**Tuning the mean nearest-neighbour distance of Co2Cu4Pt (R3m) by biaxial strain in the (0001) plane**

For Co2Cu4Pt (R3m), we want the biaxial strain in the (0001) plane at which its mean nearest-neighbour distance equals 2.526 Å within 0.004 Å. Runs with EAM in LAMMPS settle this. The settings available for the runs were -3.6, -2.4, -1.2 and 0 %, and no others.

The first run, at -1.2 %, gives 2.533 Å. The value so far is too high. Since stretching a crystal usually moves its atoms apart, the next setting should lie on the side that corrects this, so we try -2.4 %, which gives 2.515 Å. The search ends without a match. The target of 2.526 Å falls between the results for the neighbouring settings -2.4 % and -1.2 %, but both miss it by more than the tolerance. Of the two, -1.2 % comes closest with 2.533 Å, and a straight line between them meets the target at about -1.7 %.